This section follows a search for the share of W replaced by Fe that brings the net spin moment per atom of CoNiW2 (Pmmm) to 1.320 μB, with a tolerance of 0.200 μB, based on PBEsol runs in VASP. Runs are available at 25, 50, 75 and 100 % and at no other settings, which means the setting in question can only be one of these.

At 25 %, the first value obtained is 0.264 μB. With the first run placed at an extreme setting and its result too low, the remaining choices all lay on one side of it. The search therefore continued with 50 %, and the result there was 0.501 μB. Continuing in the same direction, the next run at 75 % gives 0.971 μB. Drawing a straight line through the two most recent points puts the target at roughly 94 %, and the run at 100 %, the nearest available setting, yields 1.766 μB. The search ended without a setting inside the tolerance. Between the neighbouring settings 75 % and 100 %, the results bracket 1.320 μB, yet both miss it by too much. The closest is 75 % with 0.971 μB, while linear interpolation places the target near 86 %.